## Locating a prescribed bulk modulus among crystals that contain lithium

Target: a bulk modulus of 66.7 GPa within 3.0 GPa. Candidates: 9 crystals that contain lithium. Calculations: SevenNet-0+D3(BJ), SevenNet, one at a time. Formation energy of the candidates, from earlier calculations:

| candidate | formation energy (eV/atom) |
|---|---|
| Li6PIO5 (F-43m) | -2.210 |
| Li6LaYBi4 (P2/m) | -0.750 |
| Li8Ge2SO7 (Pm) | -1.944 |
| Li4Si3GeO10 (P1) | -2.515 |
| LiTa2AuO6 (R3) | -2.229 |
| LiAgAu2Br8 (P-1) | -0.637 |
| Li6LaYSb4 (P2/m) | -0.898 |
| LiBiO3 (R-3c) | -1.302 |
| LiAgAu2I8 (P-1) | -0.580 |

The choice is guided by earlier results for crystals that contain lithium, in which those with a higher formation energy mostly have a lower bulk modulus.

For LiBiO3, the first candidate, the bulk modulus is 102.2 GPa.

The result exceeds the target. Next: LiAgAu2I8, whose formation energy is higher (-0.580 eV/atom). Result: 20.3 GPa.

Linear estimate from the last two results: formation energy about -0.989 eV/atom. Closest remaining candidate: Li6LaYSb4, at -0.898 eV/atom. Result: 50.0 GPa.

After three runs, the search ends without a match. The results and the search rule place the required formation energy between -1.302 eV/atom and -0.898 eV/atom, and none of the untried candidates falls in that range. The nearest value obtained is Li6LaYSb4's, 50.0 GPa.